**Reaching a chosen mean nearest-neighbour distance in SiGe (zinc blende) by adjusting the share of Si replaced by Pb**

We determine the share of Si replaced by Pb at which the mean nearest-neighbour distance of SiGe (zinc blende) reaches 2.4790 Å within 0.0200 Å, using AM05 calculations in SIESTA. Runs are available at 0, 25, 50, 75 and 100 % and at no intermediate values.

Initially, at 75 %, the value is 2.5814 Å.

The value exceeds the target. Since a single run gives no direction, we try 25 % next, obtaining 2.4716 Å.

This value is within the tolerance, and the search stops here after two runs.